The aim is to find, among 8 crystals that contain scandium, one with a band gap of 0.852 eV, within a tolerance of 0.060 eV. The calculations use PBEsol in VASP and are done one candidate at a time.

For each candidate, the mean nearest-neighbour distance from earlier calculations is as follows.

| candidate | mean nearest-neighbour distance (Å) |
|---|---|
| YSc3Al3In2N9 (P31m) | 2.152 |
| YScAl2N4 (Pmm2) | 2.099 |
| LuMgScO4 (I4mm) | 1.922 |
| Sc5InN6 (P2/m) | 2.227 |
| YSc2AlN4 (I4/mmm) | 2.142 |
| ScSi (Cmcm) | 2.583 |
| K2Sc2TeSO2 (Pmm2) | 2.323 |
| Sc5GaP6 (P4/mmm) | 2.605 |

Among crystals that contain scandium, a larger mean nearest-neighbour distance has mostly gone with a smaller band gap in earlier results. We use this to pick the next candidate. First we calculate YSc2AlN4, which gives 0.276 eV. Since the value falls short of the target, LuMgScO4 was taken next because of its smaller mean nearest-neighbour distance of 1.922 Å. The result is 2.664 eV. A straight line through the two latest results meets the target at a mean nearest-neighbour distance of about 2.089 Å, so the next candidate is YScAl2N4, at 2.099 Å. It yields 0.708 eV. The search ends here without a match. Judging by the results so far and the rule that guided the search, the crystal we are looking for should have a mean nearest-neighbour distance between 1.922 Å and 2.099 Å, but none of the candidates not yet computed falls in that range. The closest result came from YScAl2N4, at 0.708 eV.